## Determination of the biaxial strain in its plane that gives GeBi2Te4 (single layer) a specified maximum zone-centre phonon frequency without LO shift

At which biaxial strain in its plane does the maximum zone-centre phonon frequency without LO shift of GeBi2Te4 (single layer) come to 144.19 cm⁻¹, within 1.00 cm⁻¹? Calculations with PET-OMat-S, performed in UPET, are used to answer this. Only the following settings can be evaluated: 0, +1, +2 and +4 %.

At 0 %, the initial run gives 150.19 cm⁻¹.
The first run used the setting at one end of the available range, and its result was too high. Only settings on one side therefore remain, and the next run uses +1 %. It gives 143.97 cm⁻¹.
The result agrees with the target of 144.19 cm⁻¹ within the tolerance, so no further runs are needed.